**Locating the biaxial strain in its plane at which BiSbTe2S (single layer) attains a required minimum direct gap**

Using Quantum ESPRESSO with PBE, we determined which biaxial strain in its plane brings the minimum direct gap of BiSbTe2S (single layer) to 1.01 eV, allowing a deviation of 0.01 eV. Structural relaxation had been carried out with PBEsol before the present calculations. Runs are available at 0, +1.5, +3 and +4.5 % and at no other settings.

Starting at 0 %, we obtain 1.14 eV. Since the first run was made at an extreme setting and the value obtained was too high, the remaining settings all lie on one side. Of these, +3 % is the next, and it gives 1.01 eV. This meets the target within the tolerance, and the search is therefore complete.